## Exercise: a search through crystals of space group I4mm for a chosen formation energy

Here we search for a formation energy of -0.76 eV/atom, within 0.10 eV/atom, among 13 crystals of space group I4mm. Candidates are calculated one at a time with PBEsol in SIESTA 5.4.2. Each candidate comes with a known mean atomic mass, shown in this table.

```
candidate,mean atomic mass (u)
WSiGe,94.9
YScInN3,48.5
Sr3NbAlO7,41.2
FeCoPd,73.7
Y2Sc4GaN7,37.5
Nb3RuCN2,60.0
LaAl3Pt,83.0
LuVHg,142.2
LuMgScO4,44.0
NbW3Si7Ge,76.1
MnAl4FeMo6,66.2
CuAg2Mo2,94.2
La4SnPb3O4,113.3
```

To choose the next candidate, we use a trend seen in earlier results for crystals of space group I4mm: those with a higher mean atomic mass mostly have a higher formation energy.

We start with LuMgScO4. Its formation energy is -3.06 eV/atom. Too low. Next is WSiGe, whose mean atomic mass is higher, at 94.9 u. Its result is -0.18 eV/atom. Drawing a straight line through the last two points, we expect the target at a mean atomic mass of about 84.6 u. We pick LaAl3Pt, whose mean atomic mass of 83.0 u is nearest, and get -0.82 eV/atom. That is close enough to the target of -0.76 eV/atom, so the search ends with this crystal after three runs.